The aim is to find, among 8 crystals of space group C2/c, a crystal whose maximum zone-centre phonon frequency without LO shift is within 20 cm⁻¹ of 647 cm⁻¹. Each candidate is calculated in turn with PBEsol in VASP 6.6.1.

Each candidate's mean atomic mass, already known, is listed in the table.

\begin{tabular}{lr}
\hline
candidate & mean atomic mass (u) \\
\hline
BaS2 & 67.15 \\
Ge2SnO6 & 40.00 \\
GeO2 & 34.88 \\
AsO2 & 35.64 \\
Mg3Al2N4 & 20.32 \\
NiP2 & 40.21 \\
LaNbO4 & 49.30 \\
SbO2 & 51.25 \\
\hline
\end{tabular}

Since earlier results for crystals of space group C2/c show that a higher mean atomic mass mostly goes with a lower maximum zone-centre phonon frequency without LO shift, the choice follows this trend.

BaS2 comes first and gives 453 cm⁻¹. A lower mean atomic mass should raise the result, so LaNbO4 (49.30 u) is calculated next, giving 785 cm⁻¹. The straight line through the last two results reaches the target near a mean atomic mass of 56.72 u. The nearest candidate left is SbO2 (51.25 u), with 769 cm⁻¹. The search stopped without a match. A mean atomic mass between 51.25 u and 67.15 u would be expected from the results and the guiding rule, but no candidate left to try falls in that range. The value closest to it was 769 cm⁻¹, obtained for SbO2.